## Search for a target band gap among crystals that contain hydrogen

A crystal with a band gap of 4.995 eV within 0.200 eV is sought among 12 crystals that contain hydrogen. The calculations, performed one candidate at a time, employ HSE06 in VASP. The crystal structures were relaxed beforehand with PBEsol.

The mean atomic mass of each candidate, already known, is listed below.

| candidate | structure | mean atomic mass (u) |
|---|---|---|
| CaGaSiH | P3m1 | 34.7 |
| Sr2PH | P3m1 | 51.8 |
| KMgH3 | cubic perovskite | 13.3 |
| LiAlH4 | P-43m | 6.3 |
| LiAuH2S2 | Pm | 45.0 |
| KHCl2 | I4/mcm | 27.8 |
| Rb4HCl3 | P4/mmm | 56.2 |
| NaH | rock salt | 12.0 |
| Na2AlH4ClO4 | P4/nmm | 14.7 |
| Mg3BiH3 | Pm-3m | 40.7 |
| LaH2F | P6/mmm | 40.0 |
| CaH12I2O6 | P321 | 19.1 |

As earlier results for crystals that contain hydrogen show, candidates whose mean atomic mass is higher usually have a band gap that is smaller. The search is steered by this trend. We begin with KMgH3, for which the band gap comes out as 3.614 eV. This result is too low, so a crystal with a lower mean atomic mass is chosen next: LiAlH4, with a mean atomic mass of 6.3 u. It gives 5.047 eV. This identifies the crystal sought, and no further candidates need to be examined.